The task is to find the biaxial strain in the (001) plane that gives YSc2AlN4 (I-4m2) an in-plane stress of -2.972 GPa. The result may differ from the target by 0.600 GPa. Each run uses PET-OMat-S in UPET 0.3.1. The available settings are limited to -1.5, -0.75, +0.75 and +1.5 %.

We begin with a run at -1.5 %. This gives -5.977 GPa. The last value was too low. It is known that more stretching needs more tensile stress. We therefore try -0.75 %. With this setting the result is -2.872 GPa. The result falls inside the tolerance. The search is complete.